Using GPAW with PBEsol, we search for the biaxial strain in the (0001) plane that brings the minimum direct gap of AlInO3 (R3c) to 2.18 eV within 0.02 eV. Before these calculations, each structure was relaxed with PBE. The accessible settings are restricted to -2, -1, 0, +1 and +2 %.

We begin at 0 % and obtain 2.21 eV. Since the result is too high and a single run fixes no direction, +2 % is tried next and gives 2.01 eV. Bracketed by 0 % and +2 %, the target calls for a run at +1 %, which yields 2.12 eV. No setting meets the target of 2.18 eV. It lies between the results for the neighbours 0 % and +1 %, both outside tolerance. 0 % comes closest, at 2.21 eV, and a straight line between the two gives about +0.3 %.